**Tuning the mean nearest-neighbour distance of ZnS (wurtzite) through the strain along [11-20] under uniaxial stress**

The question is at which strain along [11-20] under uniaxial stress the mean nearest-neighbour distance of ZnS (wurtzite) reaches 2.3087 Å, within 0.0006 Å. It is answered by PBEsol+D3(BJ) calculations in SIESTA. Runs can be performed at the following settings only: -3.6, -2.4, -1.2 and 0 %.

The search is started at 0 %, where 2.3130 Å results.

Because stretching a crystal usually moves its atoms apart, a value that is too high indicates on which side the next setting should lie. The setting -1.2 % was taken and yielded 2.3086 Å.

This result is accepted, as it falls within the tolerance of the target. The search required two runs.